# Screening crystals that contain manganese for a required bulk modulus

The task is to find which of 9 crystals that contain manganese has a bulk modulus of 180.9 GPa, within 5.0 GPa. The bulk modulus is computed with PBE in the unnamed code, one candidate at a time. For each candidate we already have the volume per atom from previous calculations, as listed here:

| candidate | volume per atom (Å³) |
|---|---|
| MnSi2 (I4/mmm) | 11.823 |
| Na2MnFeF6 (C2/m) | 12.627 |
| MnCoO3 (R-3) | 9.567 |
| Mn2AlGa (Pmmm) | 13.310 |
| MnSe2 (Fd-3m) | 21.617 |
| Li2MnCoP2 (P-4m2) | 13.464 |
| K2MgMnF6 (C2/m) | 14.436 |
| Mn2Pd (P-3m1) | 14.751 |
| Ti2MnFe (P4/mmm) | 13.089 |

For crystals that contain manganese, previous results indicate that the bulk modulus mostly falls as the volume per atom rises: a larger volume per atom tends to mean a lower bulk modulus. The choice of candidate follows this trend. We start with Na2MnFeF6. It gives 53.8 GPa. Too low. We move to a crystal with a smaller volume per atom, namely MnCoO3 (9.567 Å³), which gives 183.7 GPa. This crystal falls within the tolerance of the target, so the search ends with it.